This search covers 10 antimony-doped crystals. It seeks a substitution energy of 8.25 eV (tolerance 0.30 eV) and calculates it with PET-OMat-S in UPET for one candidate at a time.

Candidates and their distance to the site's neighbours, known from earlier calculations:

```
candidate   crystal structure                                                               defect  mean distance to neighbours (Å)
Nb3Sn                   Pm-3n                                           Sb-doped, cell of 32 atoms                            2.969
CaP                     P-62m                                           Sb-doped, cell of 72 atoms                            2.591
Sc2BiP               P6_3/mmc                                           Sb-doped, cell of 32 atoms                            3.022
CdHg4TeSe4               Imm2                                           Sb-doped, cell of 30 atoms                            2.811
MgF2                 P4_2/mnm  Sb-doped, −2.4% biaxial strain in the (001) plane, cell of 24 atoms                            2.302
HfSiO4               I4_1/amd                                           Sb-doped, cell of 36 atoms                            2.262
Ca3GeO                   Imma                                           Sb-doped, cell of 30 atoms                            3.426
Bi2Te3                      –                                    Sb-doped, sheet, cell of 35 atoms                            3.173
HgTe              zinc blende                                           Sb-doped, cell of 32 atoms                            3.021
Si9Ge5                    R3m                                           Sb-doped, cell of 42 atoms                            2.612
```

Guide for antimony-doped crystals, from earlier results: a larger distance to the site's neighbours mostly comes with a lower substitution energy.

1. Calculated first, Sb-doped CdHg4TeSe4 has a substitution energy of 0.66 eV.
2. The result falls short, so the search moves to a smaller distance to the site's neighbours: Sb-doped HfSiO4 (2.262 Å) yields 8.27 eV.

The match to 8.25 eV identifies this crystal as the one sought. Two runs were made in all.